This search asks at which biaxial strain in the (0001) plane AlN (wurtzite) reaches a volume per atom of 10.42 Å³, within 0.02 Å³. UPET with PET-MAD-S 1.6 supplies the values. The available runs use -1, -0.5, 0, +0.5 and +1 %, and nothing lies in between.

The search begins at +0.5 %, which gives 10.48 Å³. At this point the value is too high. The next run uses 0 %, because stretching a crystal usually gives it more volume, and it gives 10.41 Å³. The result falls within the tolerance, which completes the search.